The task is to identify, from 12 films with (100) faces that contain germanium, a crystal whose density of states near the Fermi level equals 0.439 states/eV per atom within 0.010 states/eV per atom. I proceed candidate by candidate, calculating the density of states near the Fermi level with PBEsol in VASP.

For each candidate I already have the mean nearest-neighbour distance from previous calculations, which the following table lists.

```
candidate         crystal structure                    film  mean nearest-neighbour distance (Å)
CeNi2Ge2(100)                I4/mmm                   8.2 Å                               2.4342
Si2GeC(100)                  Pmn2_1                   5.1 Å                               1.9972
TaMoSi2Ge2(100)                   –  8 Å, Ge at the surface                               2.5808
TiSiGe(100)                    C2/m                   6.9 Å                               2.5521
TiTaMoSi2Ge(100)                  –  8 Å, Ti at the surface                               2.6122
AgIrGe2(100)                 Pmn2_1                   3.7 Å                               2.5237
SrNi2Ge2(100)                I4/mmm                   4.1 Å                               2.4300
Si3GeC2(100)                  I-4m2                   8.1 Å                               1.9505
Cu2GeSe3(100)                  Imm2                   6.0 Å                               2.3472
Ta2W5Si5Ge3(100)                  –  8 Å, Ta at the surface                               2.5859
NiGe(100)                      Pnma                  10.7 Å                               2.3428
MnAlGe(100)                  P4/nmm                   7.7 Å                               2.4744
```

Among films with (100) faces that contain germanium, a larger mean nearest-neighbour distance has mostly gone together with a higher density of states near the Fermi level in earlier results, and I let this guide my choice. For Si3GeC2(100), the first candidate, I obtain 0.190 states/eV per atom. This is too low, so I turned to a crystal with a larger mean nearest-neighbour distance: NiGe(100), whose mean nearest-neighbour distance is 2.3428 Å. It gives 0.443 states/eV per atom. This is the crystal I was looking for, so the search ends here, after two runs.